### Search among point defects in crystals that contain boron for a target substitution energy

The question addressed was which of 10 point defects in crystals that contain boron would have a substitution energy of 0.93 eV with a tolerance of 0.20 eV. Calculations with PBEsol in the unnamed code were performed on one candidate at a time.

Previously calculated values of the change in volume per atom for the candidates were as follows.

```
candidate    crystal structure                      defect  change in volume (%)
CaPdBN                  P4/nmm  Sr-doped, cell of 64 atoms                   0.6
MoB4                      Immm   C-doped, cell of 25 atoms                  -0.7
Hf3Ta3BC5                   Cm   N-doped, cell of 36 atoms                  -0.2
Ca3LiMgB3N6               R-3m   O-doped, cell of 28 atoms                   0.4
Fe5SiB2                 I4/mcm  Ge-doped, cell of 32 atoms                   1.0
ThWB4                     Cmmm   Y-doped, cell of 24 atoms                  -1.5
W2B                     I4/mcm  Bi-doped, cell of 24 atoms                   2.5
B3BiO6                      C2  Sn-doped, cell of 40 atoms                   5.0
CuBC4N4                  P-43m  Ag-doped, cell of 40 atoms                   4.2
B3PC6N2                     P1   O-doped, cell of 48 atoms                   1.0
```

Earlier work on point defects in crystals that contain boron had shown a general tendency for a larger change in volume per atom to accompany a higher substitution energy, and the search followed this tendency.

For N-doped Hf3Ta3BC5, the first candidate, the calculated substitution energy was -1.42 eV. The value lay below the target, so the search moved to a larger change in volume per atom. For Bi-doped W2B, with 2.5 %, the calculation gave 5.08 eV. The value lay above the target, so the search moved to a smaller change in volume per atom. For O-doped Ca3LiMgB3N6, with 0.4 %, the calculation gave -1.52 eV. To raise the result, a candidate with a larger change in volume per atom was selected, namely Ge-doped Fe5SiB2 (1.0 %). It gave 1.00 eV. This result identified the crystal that had been sought, after four runs.